Which of 10 crystals of space group P-3m1 that contain oxygen has a formation energy of -2.30 eV/atom, within 0.07 eV/atom? We calculate the formation energy with optB88-vdW in SIESTA 5.4.2, one candidate at a time. First, the mean nearest-neighbour distance of every candidate. Earlier calculations give these values:

| candidate | mean nearest-neighbour distance (Å) |
|---|---|
| Ba3HfTi2O9 | 2.18 |
| Ba3Hf2TiO9 | 2.22 |
| Re2MoO9 | 1.88 |
| ZrSiO4 | 1.76 |
| W2MoO9 | 1.91 |
| SiGeO4 | 1.67 |
| SnSiO4 | 1.76 |
| LaYAl2O6 | 1.97 |
| LuYAl2O6 | 1.95 |
| YScAl2O6 | 1.94 |

We can lean on earlier results for crystals of space group P-3m1 that contain oxygen. In those, crystals with a larger mean nearest-neighbour distance mostly had a lower formation energy. The choice follows this trend.

First up is Ba3HfTi2O9, with a formation energy of -3.63 eV/atom.

The result is too low. We move to a smaller mean nearest-neighbour distance and take Re2MoO9 (1.88 Å). It gives -2.00 eV/atom.

A straight line through the last two results puts the target at a mean nearest-neighbour distance of about 1.94 Å. Of the crystals left, YScAl2O6 comes nearest, at 1.94 Å. It gives -3.59 eV/atom.

The linear estimate from the last two results is a mean nearest-neighbour distance of about 1.89 Å. W2MoO9, at 1.91 Å, is the nearest one left. Its result is -2.29 eV/atom.

This is the crystal we were looking for.